### Finding the pressure that gives K4PbO4 (P-1) its wanted density

Calculations with PBEsol in Quantum ESPRESSO 7.5 tell us at which pressure the density of K4PbO4 (P-1) equals 4.007 g/cm³ within 0.008 g/cm³. The available runs use 0, 0.5, 1 and 1.5 GPa, and nothing lies in between.

The first run, at 0 GPa, gives 3.854 g/cm³. So far the value is too low. We know that pressure raises the density. This points to 0.5 GPa as the next setting, and it yields 3.905 g/cm³. A linear estimate gives about 1.50 GPa. Since 1.5 GPa is the nearest available setting, we run it and get 4.013 g/cm³. This meets the target of 4.007 g/cm³ within the tolerance, after three runs in total.